Finding the biaxial strain in the (001) plane that gives In5AsP4 (I-4m2) the wanted in-plane stress

This section asks which biaxial strain in the (001) plane gives In5AsP4 (I-4m2) an in-plane stress of 1.2 GPa, within 0.1 GPa. Each run is a PBE+D4 calculation in CP2K. The choice is restricted to the settings -1.5, -0.75, +0.75 and +1.5 %, since runs are possible at these values only.

We start at -1.5 %, which gives -1.3 GPa. So far the value is too low. Since more stretching needs more tensile stress, the next run moves to the side that this points to, with +0.75 %, and gives 0.6 GPa. From a linear estimate based on the last two runs, the target lies at about +1.46 %. Running at +1.5 %, the nearest available setting, yields 1.2 GPa. This is close enough to the target of 1.2 GPa, within the tolerance, and the search ends after three runs.

All runs mentioned above appear in the table below, arranged in the order in which they were performed.

```
strain (%)  in-plane stress (GPa)
-1.5                         -1.3
0.75                          0.6
1.5                           1.2
```